The aim is the biaxial strain in its plane that brings the film height of BiSbTe3 (single layer) to 7.476 Å, within 0.008 Å. Calculations with PET-MAD-S 1.6 in UPET answer this. Runs exist for 0, +0.5, +1 and +2 % and for no other setting.

At 0 %, the first run yields 7.500 Å.

The first run used an extreme setting and gave a value above the target, so only settings on one side remain. The next is +1 %, which gives 7.423 Å.

A straight line through the last two runs reaches the target at about +0.31 %. The nearest available setting, +0.5 %, gives 7.461 Å.

Between the neighbouring settings 0 % and +0.5 % the result passes the target of 7.476 Å, yet neither run is within tolerance. The nearest result is 7.461 Å, from +0.5 %. Interpolating linearly gives about +0.31 % for the target.